# Screening crystals that contain oxygen for a target maximum zone-centre phonon frequency without LO shift

Among 9 crystals that contain oxygen, the one with a maximum zone-centre phonon frequency without LO shift of 1209 cm⁻¹, within 20 cm⁻¹, was sought by calculating one candidate after another with PBE in the unnamed code. Previous calculations supply the mean nearest-neighbour distance for all candidates, listed in the table that follows.

| candidate | structure | mean nearest-neighbour distance (Å) |
|---|---|---|
| La2AlFeO6 | R-3 | 2.036 |
| MnCO3 | R-3c | 1.478 |
| Sr2LaNbO6 | P4/mmm | 2.269 |
| ScPb2SbO6 | P4/mmm | 2.181 |
| Ti2CdGeO6 | R3 | 1.967 |
| SiO2 | Imma | 1.617 |
| WSnO5 | I4mm | 1.867 |
| SnO2 | P4_2/mnm | 2.089 |
| AgPO3 | Fd-3m | 1.876 |

Earlier results for crystals that contain oxygen show that those with a larger mean nearest-neighbour distance mostly have a lower maximum zone-centre phonon frequency without LO shift, and this guided the choice of candidates.

1. Sr2LaNbO6 is taken first, and its maximum zone-centre phonon frequency without LO shift comes to 760 cm⁻¹.
2. Being too low, the result leads to WSnO5, a candidate with a smaller mean nearest-neighbour distance of 1.867 Å. Its calculation gives 990 cm⁻¹.
3. From a straight line through the last two results, the target should lie at a mean nearest-neighbour distance of about 1.484 Å. Among the remaining crystals, MnCO3, at 1.478 Å, is closest and gives 1366 cm⁻¹.
4. A straight line through the last two results puts the target at a mean nearest-neighbour distance of about 1.640 Å. Of the candidates left, SiO2 comes nearest, at 1.617 Å, and it gives 1214 cm⁻¹.

That matches 1209 cm⁻¹ within the tolerance, so this crystal is the one being looked for.